## Screening crystals that contain zinc by minimum direct gap

Our goal is a minimum direct gap of 0.75 eV, within 0.10 eV, among 10 crystals that contain zinc. We compute the minimum direct gap of one candidate after another with B3LYP in PySCF 2.15.1. All structures here are relaxed beforehand with PBEsol. Our starting point is the mean atomic mass of each candidate, listed below.

| candidate | structure | mean atomic mass (u) |
|---|---|---|
| ZnSe | wurtzite | 72.2 |
| ZnCdSe2 | P3m1 | 83.9 |
| CaZn2As2 | P-3m1 | 64.1 |
| ZnS | wurtzite | 48.7 |
| ZnCdTe2 | P3m1 | 108.2 |
| ZnO | zinc blende | 40.7 |
| ZnO | wurtzite | 40.7 |
| ZnS | zinc blende | 48.7 |
| ZnHgTeSe | P3m1 | 118.1 |
| Zn2HgTe2Se | P3m1 | 110.9 |

Earlier results for crystals that contain zinc show that those with a higher mean atomic mass mostly have a smaller minimum direct gap. We use this to guide the choice.

First we calculate ZnSe, which gives a minimum direct gap of 2.72 eV.

That is too high, so we turn to a crystal with a higher mean atomic mass: ZnHgTeSe, with 118.1 u. It gives 0.82 eV.

With this crystal the search is complete after two runs, since it is the one we are looking for.